The search covers 13 crystals that contain oxygen, with a target band gap of 1.3 eV and a tolerance of 0.2 eV. The band gap of one candidate at a time is calculated with PBE in VASP. Values of formation energy for all candidates are available from previous calculations:

```
candidate  structure  formation energy (eV/atom)
TaNO          P2_1/c                       -1.93
NaLaTi2O6       Amm2                       -3.06
InCu2BiO4       P2/m                       -1.00
HfO2          Pca2_1                       -3.54
Hf2SnO6         Immm                       -2.76
BaCaTa2O6      I-42m                       -2.81
ZrMoO4F2        Pmmm                       -2.57
ZrHfO4        Pmn2_1                       -3.48
PbGeO3           R32                       -1.18
VWO5            Pmm2                       -2.20
SiAs2O5       Cmc2_1                       -1.70
Ba2TaSbO6      Fm-3m                       -2.53
Zr2HfGeO8      P-42m                       -3.03
```

Earlier results for crystals that contain oxygen show that a higher formation energy mostly comes with a smaller band gap. This trend guides the choice of candidates.

The calculation for SiAs2O5, chosen first, gives a band gap of 3.1 eV.

Too high. Moving to a higher formation energy, the next candidate is InCu2BiO4 (-1.00 eV/atom), with a result of 1.3 eV.

The search ends here, since this crystal meets the target within the tolerance.